The question addressed is which share of Ba replaced by Sr gives BaO2 (I4/mmm) an electronic permittivity of 3.50 to within 0.01. The answer comes from a series of PBEsol calculations in the unnamed plane-wave code. Runs are possible only at the following settings: 0, 25, 50, 75 and 100 %.

A first calculation at 0 % yields 3.67.

With the starting setting at the edge of what is available and its result above the target, the search can only proceed in one direction. It moves to 50 %, where the calculation returns 3.53.

Since the last change helped but fell short, the setting is pushed further to 75 %. The result there is 3.46.

The settings 50 % and 75 % are neighbours among those available, and the target of 3.50 lies between their results, yet neither result falls within the tolerance. The closest is 50 %, with 3.53. A straight line between the two results reaches the target at about 61 %.

The following table gathers the runs from the preceding steps, kept in the order in which they were made.

```
share replaced (%)  electronic relative permittivity
0                                               3.67
50                                              3.53
75                                              3.46
```